## Crystals that contain scandium screened by elastic constant C33

The aim is to find, among 10 crystals that contain scandium, one with an elastic constant C33 of 96.87 GPa, within 10.00 GPa. Candidates are calculated one after another with PET-OMat-S in UPET.

The formation energy of each candidate is known from earlier calculations:

| candidate | structure | formation energy (eV/atom) |
|---|---|---|
| Sc7AlN8 | R-3m | -1.8537 |
| ScTaC2 | R-3m | -0.7361 |
| Sc3Al2GaN6 | P3m1 | -1.3489 |
| Li6LaSc | R-3m | 0.2117 |
| Li2Sc2Sn | P4/mbm | -0.1950 |
| Sc2AsN | P3m1 | -1.0911 |
| Sc5Al2N7 | R-3m | -1.7079 |
| Sc3N2 | R-3m | -1.5830 |
| ScAlIn2As4 | P3m1 | -0.4175 |
| Sc2AlIn3N6 | P31m | -0.7593 |

Earlier results for crystals that contain scandium show that those with a higher formation energy mostly have a lower elastic constant C33. This guides the choice of the next candidate.

The first calculation, for Sc5Al2N7, gives 454.94 GPa.

Too high. The search moves to a higher formation energy and takes ScAlIn2As4 (-0.4175 eV/atom). Its result is 90.59 GPa.

That settles it: this is the crystal that was looked for.